## Screening point defects in crystals that contain indium for a given substitution energy

Target: a substitution energy of 1.08 eV, within 0.07 eV. Candidates: 13 point defects in crystals that contain indium. Method: r2SCAN+D3(BJ) in VASP 6.6.1, one candidate per run.

The table lists the change in volume per atom of every candidate, taken from earlier calculations.

| candidate | crystal structure | defect | change in volume (%) |
|---|---|---|---|
| InSbTe2Se | R3m | As-doped, cell of 35 atoms | -0.85 |
| Ga3InS4 | P3m1 | Cl-doped, cell of 32 atoms | 0.19 |
| GaInTeSe | R3m | Bi-doped, cell of 28 atoms | -0.41 |
| GaIn3Se4 | P3m1 | Hg-doped, cell of 32 atoms | 0.06 |
| InSiTe3 | P-31m | Sn-doped, cell of 30 atoms | 0.20 |
| GaIn2SeS3 | P3m1 | Sb-doped, cell of 28 atoms | 1.05 |
| Ga3InSe4 | P3m1 | Bi-doped, cell of 32 atoms | 1.11 |
| GaIn3Te2Se2 | P3m1 | Sb-doped, cell of 32 atoms | -0.79 |
| InSe | R3m | Sn-doped, cell of 28 atoms | 0.21 |
| In2SeS | Pm | Sb-doped, cell of 32 atoms | 1.56 |
| GaInSeS | R3m | I-doped, cell of 32 atoms | 2.69 |
| Zn3In2S6 | P3m1 | Li-doped, cell of 33 atoms | 0.30 |
| GaInSe2 | P3m1 | Bi-doped, cell of 32 atoms | 1.46 |

Among point defects in crystals that contain indium, a larger change in volume per atom has mostly gone with a higher substitution energy in earlier results. The search uses this as a guide. First, Bi-doped GaInSe2 is calculated. Result: 2.28 eV. This is too high, so the next candidate has a smaller change in volume per atom: Hg-doped GaIn3Se4, with 0.06 %. It gives 1.11 eV. This crystal is the one sought, and the search stops after two runs.